**Memo: which of the films that contain tantalum meets the wanted density of states near the Fermi level**

I want to find which of the 12 films that contain tantalum reaches a density of states near the Fermi level of 0.453 states/eV per atom, within 0.020 states/eV per atom. To answer this I calculate one candidate at a time with PBE in VASP.

From earlier calculations I already have the mean nearest-neighbour distance of every candidate. They are listed here.

| candidate | crystal structure | film | mean nearest-neighbour distance (Å) |
|---|---|---|---|
| TiTaNbC3(010) | Imm2 | 4.4 Å | 2.139 |
| TaN(10-10) | P-62m | 7.5 Å | 2.095 |
| TaAlW2(010) | – | 9 Å, Al at the surface | 2.693 |
| TaWN2(11-20) | P-6m2 | 7.3 Å | 2.128 |
| TiTaSi2(100) | Immm | 7.1 Å | 2.570 |
| Ta2NbSiC2(110) | I4mm | 6.6 Å | 2.194 |
| TiTa3(010) | Cmmm | 4.7 Å | 2.680 |
| TaC(110) | – | 10 Å, Ta at the surface | 2.173 |
| TaSi2(001) | I4/mmm | 8.2 Å | 2.561 |
| HfTi2TaSi4(010) | – | 10 Å, Ta at the surface | 2.502 |
| TaNbN2(11-20) | P-6m2 | 5.9 Å | 2.114 |
| TaWSi4(100) | Cmmm | 4.6 Å | 2.577 |

I picked the candidate using earlier results for films that contain tantalum, where the density of states near the Fermi level is mostly higher when the mean nearest-neighbour distance is larger.

First run: TaN(10-10), giving 0.379 states/eV per atom. The value lies below the target, which points to a larger mean nearest-neighbour distance. The next candidate is TaWN2(11-20), with 2.128 Å, and it yields 0.461 states/eV per atom. That matches the target of 0.453 states/eV per atom, and the search ends after two runs.